Finding the thickness of a film with (110) faces that gives MoSiGe (I4mm) a chosen density of states near the Fermi level

Calculations with PBE in CP2K determine the thickness of a film with (110) faces that brings the density of states near the Fermi level of MoSiGe (I4mm) to 0.698 states/eV per atom within 0.008 states/eV per atom. Prior structure relaxation: PBEsol. Calculations can be run at 4.6, 6.9, 9.2 and 11.5 Å and at no other settings.

Starting at 6.9 Å, the result is 0.681 states/eV per atom. The result is too low, but a single run does not give the direction. At 4.6 Å: 0.702 states/eV per atom. The search is complete after two runs, as this result lies within tolerance.